Task: among 12 crystals that contain arsenic, find one with a minimum direct gap of 0.7 eV, within 0.1 eV. Each candidate is calculated separately with G0W0@PBEsol in VASP 6.6.1. Structures were not relaxed with the method used here but earlier, with PBEsol. The following table gives the mean atomic mass, which is known in advance for all candidates:

| candidate | structure | mean atomic mass (u) |
|---|---|---|
| AlAs | zinc blende | 51.0 |
| AlInAsP | P3m1 | 61.9 |
| Al2AsP | R3m | 40.0 |
| Ga2AsP | R3m | 61.3 |
| GaInAsP | P3m1 | 72.6 |
| Al3AsP2 | P3m1 | 36.3 |
| Al2SbAs | P3m1 | 62.7 |
| Al2SbAs | P-4m2 | 62.7 |
| Al2GaAsP2 | I-4m2 | 43.4 |
| LiAsSe2 | Cc | 60.0 |
| AlGaSbAs | R3m | 73.3 |
| AlInSbAs | Pmm2 | 84.6 |

The choice is guided by earlier results for crystals that contain arsenic, where a smaller minimum direct gap is mostly found together with a higher mean atomic mass. We start with Al3AsP2. Its minimum direct gap comes out as 3.2 eV. Since the result is too high, we pick a crystal with a higher mean atomic mass, namely GaInAsP (72.6 u), and get 1.0 eV. The last two results, joined by a straight line, point to a mean atomic mass of about 77.5 u. Of those left, AlGaSbAs with 73.3 u is nearest. It yields 1.1 eV. The result for AlGaSbAs moved away from the target, against the rule of thumb, so mean atomic mass is not all that counts. The search goes on. With the value above the target, AlInSbAs is chosen for its higher mean atomic mass of 84.6 u. It yields 0.7 eV. Since the result lies within the tolerance, the search is over and this crystal is the one sought.